**Finding the biaxial strain in the (010) plane at which MnGaFeAs (P2_1) has the desired mean nearest-neighbour distance**

This search concerns MnGaFeAs (P2_1): which biaxial strain in the (010) plane brings its mean nearest-neighbour distance to 2.4028 Å, within 0.0005 Å? Each run is a calculation with PET-OMat-S in UPET 0.3.1. Runs may be made at 0, +0.75, +1.5 and +2.25 %. No other settings are possible.

At 0 %, the first calculation yields 2.3953 Å.
It is known that stretching a crystal usually moves its atoms apart. With the current value too low, this points to +1.5 % as the next setting, which gives 2.4025 Å.
This agrees with the target of 2.4028 Å within the tolerance. The search stops.